**Selection from crystals that contain tantalum by electronic permittivity**

To identify which of 9 crystals that contain tantalum reaches an electronic permittivity of 7.32 within 0.10, the electronic permittivity is calculated candidate by candidate with r2SCAN as implemented in the unnamed plane-wave code. For each candidate, the band gap obtained in earlier calculations is given in the table below.

\begin{tabular}{lrr}
\hline
candidate & structure & band gap (eV) \\
\hline
NaTaO2 & P6\_3/mmc & 1.828 \\
LiTaO2 & P6\_3/mmc & 2.133 \\
Y2TaNbO8 & C2 & 4.160 \\
Rb2KTaNb2O9 & P3m1 & 2.846 \\
TaAgO3 & cubic perovskite & 2.381 \\
LiTaCu2Se4 & P-42m & 1.720 \\
YTa3O9 & Pnma & 3.268 \\
Ca2TaAlO6 & Fm-3m & 4.149 \\
KTaO2 & P6\_3/mmc & 1.534 \\
\hline
\end{tabular}

Earlier results for crystals that contain tantalum show that those with a larger band gap mostly have a lower electronic permittivity. This trend was used to guide the choice of candidates. The first crystal examined is TaAgO3, and its electronic permittivity is 5.78. The result lies below the target. Accordingly, KTaO2, whose band gap of 1.534 eV is smaller, is calculated next and gives 7.26. This crystal is therefore the one that was sought, and the search was concluded after two runs.